To find the pressure at which LiCuCl2 (R-3m) has a mean nearest-neighbour distance of 2.42 Å (within 0.01 Å), I ran MACE-MPA-0 calculations in MACE 0.3.16. We can run the calculations at 0, 3, 6, 9 and 12 GPa and at no other setting.

At 9 GPa, the first calculation gives 2.44 Å.

So far the value is too high. The next setting follows from the fact that pressure usually brings the atoms closer together, which points to 12 GPa. Its result is 2.41 Å. That meets the target within the tolerance, and the search ends there.